Tuning of the mean nearest-neighbour distance of Sb (Pm-3m) by pressure

At which pressure does the mean nearest-neighbour distance of Sb (Pm-3m) come to 3.0648 Å, within 0.0020 Å? This is answered by PET-OMat-S calculations carried out in UPET. Calculations can be carried out only at 0, 1, 2 and 3 GPa.

A first run is made at 0 GPa, giving 3.0945 Å.

It is known that pressure usually brings the atoms closer together. With the current value too high, 2 GPa was therefore chosen next, and 3.0641 Å was obtained.

With this, 3.0648 Å is matched within the tolerance after two runs, and the search is closed.